We determine the isotropic strain at which the pressure of Cu2ZnSnS4 (I-4) reaches 4.0 GPa, within 0.4 GPa, using PBEsol calculations in the unnamed code. Calculations are available only at -3, -2.25, -1.5 and -0.75 %.

At -0.75 %, the first calculation yields 1.9 GPa.
It is known that compressing the lattice raises the pressure. As the result was too low, the search moved to -1.5 % and obtained 4.0 GPa.
The result meets the target of 4.0 GPa within the tolerance, ending the search after two runs.